### A crystal with the wanted formation energy among crystals of space group I4/m

We go through 10 crystals of space group I4/m one at a time, computing the formation energy with r2SCAN in the unnamed code, until one lands within 0.10 eV/atom of −2.65 eV/atom.

The mean atomic mass is already known for every candidate:

```
candidate  mean atomic mass (u)
Ba4MgO5                      65
Sr2ZrTiO6                    41
Ca2ZrTiO6                    32
Hf5Se4                      134
Y4HfN5                       60
CdPb4Te5                    158
Hf5Te4                      156
Hf5S4                       113
Mg4VO5                       23
Sr2GaSbO6                    46
```

Earlier results for crystals of space group I4/m show that those with a higher mean atomic mass mostly have a higher formation energy. This guides the choice of candidates.

First candidate: Hf5S4. Its formation energy comes out at −1.26 eV/atom.

Too high. We pick Sr2ZrTiO6 with a lower mean atomic mass of 41 u and obtain −3.51 eV/atom.

Linear estimate: a mean atomic mass of about 69 u. Nearest remaining candidate: Ba4MgO5 (65 u). Result: −2.61 eV/atom.

This crystal is the one the search looks for, so it stops here.